This search looked for the biaxial strain in the (001) plane at which BaNaZrBiO6 (F-43m) had a mean nearest-neighbour distance of 2.287 Å, within 0.003 Å. All runs used PBE in VASP 6.6.1. Runs were limited to -2.4, -1.2, 0, +1.2 and +2.4 %, and the answer was sought among these settings only.

The search began with a run at 0 % and a result of 2.270 Å. The next setting followed from physics: stretching a crystal usually moves its atoms apart. As the value was too low, we ran +1.2 %, which gave 2.277 Å. A straight line through the last two runs reached the target at about +2.9 %. The nearest available setting was +2.4 %, which gave 2.285 Å. That result was close enough to 2.287 Å, so the search stopped after three runs.